The question is which strain along [100] under uniaxial stress gives W2MoSi6 (C2/m) a mean nearest-neighbour distance of 2.5815 Å, allowing 0.0020 Å. It is settled by PET-OMat-S calculations in UPET 0.3.1. Runs exist for -1.5, -0.75, 0, +0.75 and +1.5 % only.

A first calculation at 0 % returns 2.6069 Å.

It is known that stretching a crystal usually moves its atoms apart. With the current value too high, the next run uses -0.75 % and yields 2.5947 Å.

Drawing a straight line through the two latest results puts the target near -1.56 %. At -1.5 %, the nearest setting, the result is 2.5802 Å.

That result meets the target of 2.5815 Å within the tolerance, so no further runs are needed.